Determination of the biaxial strain in the (0001) plane at which Zr2TeS3 (P3m1) reaches a target density

Objective: find the biaxial strain in the (0001) plane at which the density of Zr2TeS3 (P3m1) reaches 4.93 g/cm³ within 0.02 g/cm³. Each run is a PBE+D3(BJ) calculation in the unnamed plane-wave code. Runs are available only at the following settings: -3, -1.5, 0, +1.5 and +3 %.

Starting at 0 %, the result is 4.82 g/cm³. The current result is too low. It is known that stretching a crystal usually lowers its density. Accordingly, −3 % is chosen next. Result: 5.05 g/cm³.

Assuming a linear dependence between the last two runs gives −1.4 %. The closest setting available, −1.5 %, yields 4.93 g/cm³. This value lies within the tolerance around the target of 4.93 g/cm³, so the search stops here.

Summary of all runs, in the order carried out:

```
strain (%)  density (g/cm³)
0                      4.82
−3                     5.05
−1.5                   4.93
```